### Screening crystals of space group P-3m1 for a target c-axis lattice thermal conductivity at 300 K

Which crystal should we pick? The candidates are 8 crystals of space group P-3m1. The goal is a c-axis lattice thermal conductivity at 300 K of 2.8 W/(m K), within 0.4 W/(m K). We compute the c-axis lattice thermal conductivity at 300 K of each candidate separately, with PET-MAD-S 1.6 in UPET 0.3.1. We already know the transverse speed of sound of every candidate from earlier calculations. Here they are.

| candidate | transverse speed of sound (km/s) |
|---|---|
| Sr3SeS2 | 2.890 |
| BaCa2Sb2 | 2.205 |
| Lu2InN3 | 3.198 |
| AlGa2N3 | 5.074 |
| CaCd2P2 | 2.680 |
| Ba3ZrSn2O9 | 3.877 |
| YAl2N3 | 5.231 |
| Ba3HfSn2O9 | 3.711 |

In earlier results for crystals of space group P-3m1, transverse speed of sound and c-axis lattice thermal conductivity at 300 K mostly rise together. So we pick candidates by their transverse speed of sound. We begin with Ba3HfSn2O9. Its calculated c-axis lattice thermal conductivity at 300 K is 8.3 W/(m K). Too high, so the next pick has a lower transverse speed of sound. That is CaCd2P2, at 2.680 km/s, and it comes out at 3.1 W/(m K). This crystal is the one we were looking for.